# Target mean nearest-neighbour distance of MgCd2Te2Se (P3m1): scan over biaxial strain in the (0001) plane

We searched for the biaxial strain in the (0001) plane that brought the mean nearest-neighbour distance of MgCd2Te2Se (P3m1) to 2.711 Å, within 0.001 Å, using SevenNet-l3i5+D3(BJ) calculations in SevenNet. The available settings were -1, 0, +1 and +2 %, and no runs were made at other values.

At 0 %, the first calculation gave 2.702 Å. The value at that point was too low. Since stretching a crystal usually moves its atoms apart, the next run used +2 %, which gave 2.721 Å.

A linear estimate from the last two runs put the target at about +0.9 %, so we ran at +1 %, the closest setting available. It gave 2.711 Å. This was within the tolerance, and the search ended there.